Calculations with vdW-DF-cx in VASP are used to identify which of 16 crystals that contain oxygen has a density of 4.40 g/cm³, within 0.20 g/cm³. The candidates are treated one at a time.

The mean atomic mass of each candidate is already known and is listed below.

```
candidate         structure  mean atomic mass (u)
TiO2               I4_1/amd                 26.62
ZnO               rock salt                 40.69
CuRhO2                 R-3m                 49.61
SrCaTi2O6            P4/mmm                 31.94
CoPtO2                 R-3m                 71.50
InCuO2                 R-3m                 52.59
CdO               rock salt                 64.20
LaNbO3     cubic perovskite                 55.96
CaTiO3     cubic perovskite                 27.19
NaZnCO3F              P-6m2                 23.91
HfGeO4                 Cmmm                 52.52
HfSnO4                P-4m2                 60.20
MgCu3O4               P-43m                 34.87
VGaPb2O6             P4/mmm                 63.11
ZrHfO4                I-4m2                 55.62
LiTa2AgO6                R3                 57.27
```

Earlier results for crystals that contain oxygen show that those with a higher mean atomic mass mostly have a higher density. This guides the choice of candidates.

A first calculation for LiTa2AgO6 yields 8.27 g/cm³.

With the value too high, MgCu3O4 is chosen next for its lower mean atomic mass of 34.87 u. Its result is 5.05 g/cm³.

A straight line through the last two results puts the target at a mean atomic mass of about 30.35 u. Of those left, SrCaTi2O6 comes nearest (31.94 u), and it gives 4.54 g/cm³.

This crystal is the one looked for, and no further candidates need to be examined.